# Crystals that contain palladium: locating a crystal by its Grüneisen parameter

Which of these 14 crystals that contain palladium reaches a Grüneisen parameter of 2.34, to within 0.03? Candidates were calculated one by one, PBEsol in VASP. The bulk modulus of each candidate is known from earlier calculations:

| candidate | structure | bulk modulus (GPa) |
|---|---|---|
| Li3ScPd4 | Im-3m | 96.58 |
| CaPd2P2 | I4/mmm | 127.85 |
| GaPd | P2_13 | 157.32 |
| Ag3Pd | Cu3Au type | 137.27 |
| CuPd | CsCl type | 185.15 |
| CaPd2P2 | Fmmm | 127.59 |
| AgPd3 | Cu3Au type | 180.27 |
| LiScPd2 | P4/mmm | 108.60 |
| AuPd3 | Cu3Au type | 197.75 |
| Li2GaPd | F-43m | 76.57 |
| LiMgPdSn | F-43m | 83.42 |
| HfInPd2 | Heusler | 165.32 |
| CuPd3 | Cu3Au type | 195.01 |
| PdRu3 | Cu3Au type | 310.42 |

Earlier results for crystals that contain palladium show that those with a higher bulk modulus mostly have a larger Grüneisen parameter. That guides the choice here.

The first run, for LiScPd2, gives 1.80.

Below target, so the next candidate has a higher bulk modulus: CuPd3 at 195.01 GPa. It gives 2.20.

A straight line through the last two results puts the target at a bulk modulus of about 225.25 GPa. The closest remaining candidate is AuPd3 (197.75 GPa), which gives 2.32.

That is close enough to 2.34 to be within the tolerance, so this crystal is the one sought.